Matching a desired electron affinity across films with (010) faces

We seek, among 12 films with (010) faces, a crystal whose electron affinity equals 2.3 eV to within 0.1 eV, calculating the electron affinity of each candidate in turn with VASP using LAK. Before these calculations, all structures were relaxed using PBE.

For each of the candidates, the band gap has already been calculated in earlier work, and these values are collected in the table below.

| candidate | crystal structure | film | band gap (eV) |
|---|---|---|---|
| HfTiO4(010) | P2_1/m | 7.3 Å | 4.0 |
| Al2InP3(010) | – | 12 Å, P at the surface | 1.7 |
| Ge2Sn2Te3Se(010) | Cm | 10.8 Å | 0.8 |
| SiGeO4(010) | Cmmm | 6.2 Å | 3.1 |
| Al3As2P(010) | Imm2 | 18.0 Å | 1.6 |
| Al4SbAsP2(010) | Cm | 10.1 Å | 1.2 |
| AlBN2(010) | Cm | 8.2 Å | 2.4 |
| MgSiN2(010) | Pna2_1 | 9.7 Å | 3.4 |
| Al2InSbP2(010) | – | 12 Å, Sb at the surface | 0.7 |
| ZrHfO4(010) | P2_1/m | 3.6 Å | 4.2 |
| Al2Ga2InAs5(010) | Cm | 8.2 Å | 1.6 |
| SnO2(010) | – | 12 Å, O at the surface | 1.5 |

The choice of candidates was guided by earlier results for films with (010) faces, in which a larger band gap is mostly accompanied by a smaller electron affinity.

The first candidate is SnO2(010), whose electron affinity comes out as 6.2 eV.

Too high a result leads next to ZrHfO4(010), whose band gap of 4.2 eV is larger, and the calculation gives 2.3 eV.

As this result meets the target within the tolerance, this crystal is the one being looked for, and the search was complete after two runs.